This search covers 15 crystals of space group Cmc2_1. It looks for a formation energy of -3.01 eV/atom, within 0.10 eV/atom. Each run is a PBEsol calculation in VASP for a single candidate.

The candidates and their known mean atomic masses are as follows.

| candidate | mean atomic mass (u) |
|---|---|
| Li2FeO3 | 19.62 |
| LuTaO4 | 69.99 |
| NaSi2N3 | 20.20 |
| La2TiGeO7 | 46.39 |
| CoAs | 66.93 |
| Ba2InSbTe5 | 127.69 |
| Ti2SN2 | 31.16 |
| ZrSiO4 | 30.55 |
| Ag5AsS4 | 74.25 |
| Mg3Se2S | 43.82 |
| In3P2N | 70.07 |
| ZrWMoN3 | 68.84 |
| BaCa2P2 | 55.89 |
| Cs2LiVO4 | 48.46 |
| Ti3N2O3 | 27.45 |

Guide for the search: earlier results for crystals of space group Cmc2_1. In these, the formation energy is mostly higher where the mean atomic mass is higher.

The first calculation is for Cs2LiVO4. The result is -2.33 eV/atom.

Too high. The next pick is ZrSiO4, whose mean atomic mass is lower, at 30.55 u. It gives -3.06 eV/atom.

This crystal matches the target of -3.01 eV/atom. The search is complete after two runs.